We sought the biaxial strain in the (001) plane at which the volume per atom of MgSiGeSnN4 (Cm) reached 12.410 Å³ to within 0.030 Å³, using PBEsol calculations in VASP. Runs were possible only at -1, 0, +1 and +2 %.

We started at 0 %, which gave 12.579 Å³. -1 % came next and gave 12.397 Å³. It was chosen because the value had been too high and stretching a crystal usually gives it more volume.

This met the target of 12.410 Å³ within the tolerance after two runs in total. Between the runs, interpolation gave about -0.93 % for exactly 12.410 Å³.